Which biaxial strain in the plane normal to [001] gives WS2 (P6_3/mmc) a minimum direct gap of 1.67 eV, within 0.01 eV? Calculations with PBE+D3(BJ) in the unnamed plane-wave code settle this. The workflow accepts only 0, +0.6, +1.2 and +1.8 % as settings, so the answer has to come from this list.

We begin with +0.6 %, which gives 1.75 eV.

Since the value is too high and one point gives no direction, we add a run at +1.2 %, which yields 1.67 eV.

With this result inside the tolerance, the search is complete.